Problem: find the strain along [0001] under uniaxial stress at which the mean nearest-neighbour distance of AlBiO3 (R3c) reaches 1.975 Å within 0.001 Å. The mean nearest-neighbour distance is calculated with PBEsol in Quantum ESPRESSO 7.5. The set of permitted settings is restricted to -2.4, -1.2, 0, +1.2 and +2.4 %.

Run 1: at 0 %, result 1.977 Å.

This is too high. A single run does not show the direction of change, so a second run is made at -2.4 %, giving 1.983 Å.

A straight line through the two most recent runs puts the target at roughly +0.8 %. The next run uses +1.2 %, the closest possible setting, and yields 1.975 Å.

The result lies within the tolerance, so the search ends here.